Maximum zone-centre phonon frequency without LO shift of PdTe2 (CdI2 type) as a function of pressure

Calculations with PBEsol, performed in GPAW, are used to determine the pressure at which PdTe2 (CdI2 type) attains a maximum zone-centre phonon frequency without LO shift of 186.1 cm⁻¹, within 0.7 cm⁻¹. The setting can take only the values 0, 1.5, 3 and 6 GPa, and no others are available for calculation.

A first calculation at 3 GPa gives a value of 191.3 cm⁻¹. With the value too high and the trend unknown, the next run is placed at 6 GPa, giving 198.1 cm⁻¹.

The previous step took the value away from the target. On the other side, at 1.5 GPa, the result is 188.2 cm⁻¹. Drawing a straight line through the two latest results gives about 0.5 GPa for the target. The run is made at 0 GPa, the nearest available setting, and yields 184.9 cm⁻¹. No available setting met the tolerance. The target of 186.1 cm⁻¹ lies between the results for the neighbouring settings 0 GPa and 1.5 GPa, but neither falls within the tolerance. The closer of the two is 0 GPa, with 184.9 cm⁻¹. Linear interpolation between the two results places the target at about 0.5 GPa.